We have 15 films that contain silver and want one whose surface energy is 1.37 J/m², plus or minus 0.03 J/m². One candidate at a time, we calculate it with EAM in LAMMPS. From earlier calculations, we already know the mean nearest-neighbour distance of each candidate:

| candidate | crystal structure | film | mean nearest-neighbour distance (Å) |
|---|---|---|---|
| Al5Ag(100) | C2/m | 21.2 Å | 2.8370 |
| AlAg8(100) | I4/mmm | 4.3 Å | 2.7883 |
| AgAu2Pt3(010) | Amm2 | 5.5 Å | 2.6249 |
| AlCuAg(11-20) | R3m | 5.7 Å | 2.5922 |
| AgAu(101) | P4/mmm | 9.6 Å | 2.7672 |
| TaAg3(111) | Cu3Au type | 7.2 Å | 2.8142 |
| NiCu2Ag(100) | I-4m2 | 7.4 Å | 2.5732 |
| Al4Ag(100) | C2/m | 8.2 Å | 2.7371 |
| Ag2Au(10-11) | CdI2 type | 7.2 Å | 2.8053 |
| AgPd3(100) | I4/mmm | 7.8 Å | 2.7268 |
| MgAg2(110) | C2/m | 11.9 Å | 2.8502 |
| AgW2(010) | Fmmm | 6.6 Å | 2.7319 |
| NiAg3(111) | Cu3Au type | 11.3 Å | 2.7485 |
| AgAu3(010) | C2/m | 8.6 Å | 2.7327 |
| Ag2Pd(100) | C2/m | 16.9 Å | 2.7700 |

Earlier results for films that contain silver show that those with a larger mean nearest-neighbour distance mostly have a lower surface energy. That gives us a way to choose the next candidate.

So we try AlCuAg(11-20) first, and the surface energy is 1.27 J/m².

Since that's too low, we look for a smaller mean nearest-neighbour distance. For NiCu2Ag(100) the mean nearest-neighbour distance is 2.5732 Å, and the result is 1.34 J/m².

This is close enough to the target of 1.37 J/m², so the search can stop with this crystal.